# Y6AlPbC2 (P4/mmm): setting the volume per atom by biaxial strain in the (001) plane

For Y6AlPbC2 (P4/mmm), the question is which biaxial strain in the (001) plane gives a volume per atom of 22.69 Å³, to within 0.06 Å³. It is answered with PET-OMat-S calculations in UPET. Calculations are restricted to -3, -2, -1 and 0 %, with no values in between.

At −1 %, the first result is 23.10 Å³. So far the value is too high. It is known that stretching a crystal usually gives it more volume. Accordingly, −3 % is tried next and gives 22.34 Å³.

The straight line through the two most recent runs meets the target at about −2.1 %. At −2 %, the nearest setting, the result is 22.72 Å³. That meets the target of 22.69 Å³ within the tolerance, and the search stops after three runs.